Goal: a band gap of 1.34 eV, within 0.10 eV, among 14 crystals that contain scandium. Method: PBEsol in Quantum ESPRESSO, applied to one candidate after another. Earlier calculations give the mean nearest-neighbour distance of each candidate. The table lists these values.

```
candidate            mean nearest-neighbour distance (Å)
ScGa2Cu3O6 (C2/m)                                 1.8823
Sc2Nb2CN3 (R-3m)                                  2.2012
ScTaO4 (P-1)                                      1.9820
Sc5GaN6 (P-6m2)                                   2.1080
ScAl2InN4 (I-4)                                   1.9576
MgScGaC2 (P-4m2)                                  2.2435
Sc2N (I4_1/amd)                                   2.2025
Sc3Ni2Pt (P-3m1)                                  2.7069
YSc2N3 (P2/m)                                     2.2767
Sc2HfGeO7 (Cm)                                    1.8783
ScBS3 (I-4m2)                                     2.1695
BaSrScTaO6 (P4/nmm)                               2.1578
Sc2O3 (P6/mmm)                                    2.1058
YSc2N3 (C2/c)                                     2.2498
```

Earlier results on crystals that contain scandium help here. Where the mean nearest-neighbour distance is larger, the band gap is mostly smaller. The next candidate is chosen on this basis. First candidate: MgScGaC2, with a band gap of 0.15 eV. We are below the target. We pick a crystal with a smaller mean nearest-neighbour distance. That is Sc2O3, with 2.1058 Å, and it gives 1.33 eV. This is the crystal we were looking for. Its result matches the target, 1.34 eV.